Matching a target volume per atom within a set of crystals that contain nickel

We have 8 crystals that contain nickel and want the one with a volume per atom of 10.7 Å³, allowing 0.2 Å³. The volume per atom is calculated with PBE in VASP for one candidate at a time.

The following table gives the known mean atomic mass for each candidate.

| candidate | structure | mean atomic mass (u) |
|---|---|---|
| LaYNi2O6 | P4/mmm | 44.12 |
| Al6NiAg | P-6m2 | 41.06 |
| Li3Ni2SbO6 | C2/m | 29.66 |
| CoNiC2 | Amm2 | 35.41 |
| ErMg2Mn6Ni3 | P-1 | 60.13 |
| PrNiB4 | I4/mmm | 40.47 |
| VNi3Si3Ge | Pm | 47.99 |
| CoNiCu2 | P4mm | 61.18 |

Earlier results tell us something useful here: among crystals that contain nickel, the volume per atom is mostly larger when the mean atomic mass is higher. The choice of candidates follows this trend. Starting with CoNiCu2, we get a volume per atom of 11.4 Å³. Too high. Next is ErMg2Mn6Ni3, whose mean atomic mass is lower, at 60.13 u. Its result is 14.5 Å³. This goes against the rule of thumb: ErMg2Mn6Ni3 takes us further from the target. Clearly the mean atomic mass is not the only factor, and the search goes on. We need a lower result, which points to a lower mean atomic mass. LaYNi2O6, with 44.12 u, gives 10.9 Å³. The result is within the tolerance, and this crystal is the one the search was after.